The question is which of 11 films that contain silicon has a work function of 4.43 eV, within 0.05 eV. I calculate the work function for one candidate at a time with PBEsol in Quantum ESPRESSO.

The table below lists the mean nearest-neighbour distance of each candidate, taken from earlier calculations.

\begin{tabular}{lrrr}
\hline
candidate & crystal structure & film & mean nearest-neighbour distance (Å) \\
\hline
HfSiS(100) & P4/nmm & 3.5 Å & 2.42 \\
WMoSi4(110) & Cmme & 5.9 Å & 2.42 \\
W2MoSi6(100) & Fmmm & 9.1 Å & 2.52 \\
ZrCo2Si2(100) & I4/mmm & 3.7 Å & 2.30 \\
HfTiSi4(110) & F222 & 4.2 Å & 2.46 \\
CaSi2(11-20) & R-3m & 7.7 Å & 2.51 \\
IrSi2(111) & fluorite & 6.6 Å & 2.40 \\
BaSi2(11-20) & P6/mmm & 4.1 Å & 2.68 \\
PdPtSiGe(010) & Pmc2\_1 & 12.2 Å & 2.44 \\
NiPdSi2(100) & Pmn2\_1 & 10.2 Å & 2.30 \\
Ni2SiGe(010) & Pmc2\_1 & 5.7 Å & 2.26 \\
\hline
\end{tabular}

Among films that contain silicon, a larger mean nearest-neighbour distance has mostly gone with a smaller work function in earlier results. I let this guide my choice.

I begin with ZrCo2Si2(100) and obtain a work function of 4.71 eV. The last value is too high. I continue with IrSi2(111), whose mean nearest-neighbour distance of 2.40 Å is larger, and get 5.04 eV. With IrSi2(111), the value moved away from the target. This shows that the mean nearest-neighbour distance is not the only thing that counts. I continue. Since the result exceeds the target, I choose W2MoSi6(100), with a larger mean nearest-neighbour distance of 2.52 Å. It yields 4.40 eV. This is the crystal sought. The search is complete.